For WC (WC type), the product of resistivity and mean free path depends on biaxial strain in the (10-10) plane. The aim is a value of 27.9 ×10⁻¹⁶ Ω m², within 0.2 ×10⁻¹⁶ Ω m². The calculations are done with PBEsol in GPAW. The settings at which a calculation may be performed are restricted to 0, +0.75, +1.5 and +2.25 %.

Start at 0 %. The result is 24.8 ×10⁻¹⁶ Ω m². An end setting was tried first, and the value was too low. The remaining settings all lie on one side of it. Next comes +0.75 %, which gives 26.3 ×10⁻¹⁶ Ω m². A straight line through the last two runs reaches the target at about +1.55 %. The nearest available setting is +1.5 %. It gives 27.9 ×10⁻¹⁶ Ω m². The run at +1.5 % gives 27.9 ×10⁻¹⁶ Ω m². This meets the target of 27.9 ×10⁻¹⁶ Ω m². The search took three runs.

The table shows each run in turn. The first row is the first run made.

| strain (%) | resistivity × mean free path (×10⁻¹⁶ Ω m²) |
|---|---|
| 0 | 24.8 |
| 0.75 | 26.3 |
| 1.5 | 27.9 |